Searching crystals of space group R32 for a target density

Our task is to find, among 15 crystals of space group R32, a crystal with a density of 4.9 g/cm³, within 0.1 g/cm³. Each candidate gets its own MACE-MPA-0+D3(BJ) calculation in MACE.

We already know the mean atomic mass of every candidate, so we list it here:

```
candidate    mean atomic mass (u)
Mg3Zn3Se4O2                 51.41
LaScAl2O6                   33.38
ScGa3O6                     35.01
CdSnO3                      55.82
HfAl2PbO6                   53.56
Al3GaO6                     24.67
YScO3                       36.37
Ga3InB4O12                  27.96
BaSc2HfO6                   50.17
BaTiAl2O6                   33.52
KLiBi2O6                    56.00
SrTiAl2O6                   28.54
CaZrAl2O6                   28.13
LaAl2BiO6                   49.78
ScInO3                      41.55
```

We lean on a trend from earlier results. In crystals of space group R32, the ones with a higher mean atomic mass mostly show a higher density, and that tells us where to look.

1. We begin with LaAl2BiO6 and get 7.5 g/cm³.
2. The result is above the target, so we go for a lower mean atomic mass. With Ga3InB4O12, at 27.96 u, we get 4.8 g/cm³.

That is the one we want, so we stop the search after two runs.